The search ran over 9 crystals of three elements, looking for a minimum direct gap of 1.28 eV within 0.04 eV. Candidates were calculated one after another with r2SCAN in GPAW. We did not relax the structures in these runs. That had been done beforehand with PBE+D3(BJ).

The table below gave the mean atomic mass of each candidate, known before the search started.

| candidate | structure | mean atomic mass (u) |
|---|---|---|
| SiSeS | P3m1 | 46 |
| Bi2Te2Se | R-3m | 150 |
| Sn4Se3S5 | Cm | 73 |
| Ga3InTe4 | P3m1 | 104 |
| In2PBr | R3m | 85 |
| Zn2PI | P3m1 | 72 |
| Ga3InSe4 | P3m1 | 80 |
| Ga3InS4 | P3m1 | 57 |
| YIO | P4/nmm | 77 |

The choice was guided by earlier results for crystals of three elements, where those with a higher mean atomic mass mostly had a smaller minimum direct gap.

We started with Ga3InS4, which gave 1.73 eV.

The value was too high. Next came Zn2PI, a crystal with a higher mean atomic mass (72 u), and it gave 1.25 eV.

That matched the target of 1.28 eV, and the search ended after two runs.